Task: set the strain along [0001] under uniaxial stress so that the basal-plane Drude plasma energy of Li (hcp) is 6.584 eV, within 0.010 eV. Method: PBEsol. Program: the unnamed code. The available settings are -3, -1.5, 0, +1.5 and +3 %. No other setting can be run.

The first run, at 0 %, gives 6.517 eV. The value is too low. One run does not show the direction. A second run at -3 % gives 6.373 eV.

A linear estimate from the last two runs gives about +1.4 %. The run is made at +1.5 %, the nearest setting. Result: 6.560 eV. Not far enough yet. Going further, to +3 %, gives 6.587 eV. This is within the tolerance. The search ends.